At which pressure does the mean nearest-neighbour distance of Sn3PbTe4 (Pm-3m) come to 3.0688 Å? The tolerance is 0.0060 Å. Runs are done with MS1 in VASP. Calculations can be done for 0, 1.5, 3 and 6 GPa and for no other settings.

Run 1, at 0 GPa: 3.1795 Å. The value so far is too high. It is known that pressure usually brings the atoms closer together. So the next setting is 3 GPa. It gives 3.1157 Å. By a straight line through the last two results, the target lies near 5.2 GPa. 6 GPa is the closest setting available. It yields 3.0650 Å. The target was 3.0688 Å. This result is within the tolerance. No further runs are needed.